The goal is the strain along [0001] under uniaxial stress at which ZnSe (wurtzite) has a minimum direct gap of 1.095 eV, to within 0.006 eV. Each run uses PBE in VASP 6.6.1. The choice of setting is limited to -0.8, 0, +0.8 and +1.6 %.

We start at 0 % and get 1.182 eV.
The value is too high, and one point gives no direction. A second run at +0.8 % gives 1.140 eV.
A linear estimate from the last two points gives about +1.66 %. We run the closest available setting, +1.6 %, and get 1.095 eV.
Close enough to the target of 1.095 eV. The search ends after three runs.